For PbSe (CsCl type), the pressure giving a volume per atom of 24.62 Å³ within 0.10 Å³ is located with SCAN calculations in VASP. The accessible settings are limited to 0, 2, 4 and 6 GPa.

A first run at 0 GPa gives 26.26 Å³.

The result is too high. It is known that pressure lowers the volume per atom, which points to 4 GPa. The run at 4 GPa gives 24.68 Å³. The result matches the target of 24.62 Å³ within tolerance, and no further runs are needed.